Target: a mean nearest-neighbour distance of 2.4613 Å ± 0.0020 Å for Se (P3_121). The setting varied is biaxial strain in the (0001) plane, and each run is a PBE+D3(BJ) calculation in VASP. The available settings are limited to -3, -1.5, 0, +1.5 and +3 %.

Run 1 is at 0 % and gives 2.4446 Å.

Too low so far. To establish the direction, a second point is taken at -1.5 %, which yields 2.4525 Å.

The last two runs, joined by a straight line, point to about -3.2 %. Taking the nearest available setting, -3 %, gives 2.4606 Å.

The result falls within the tolerance, which completes the search.